**Finding the thickness of a film with (001) faces that gives Ag2SO4 (Fddd) a chosen minimum direct gap**

This section finds the thickness of a film with (001) faces at which Ag2SO4 (Fddd) has a minimum direct gap of 1.728 eV, within 0.020 eV. The runs use PBE in VASP. The available runs are limited to 6.1, 9.2, 12.3 and 15.3 Å.

The first run, at 12.3 Å, gives 1.380 eV. The value is too low. The direction is not yet known. A second run at 6.1 Å gives 1.714 eV. That is within the tolerance, so no further run is needed.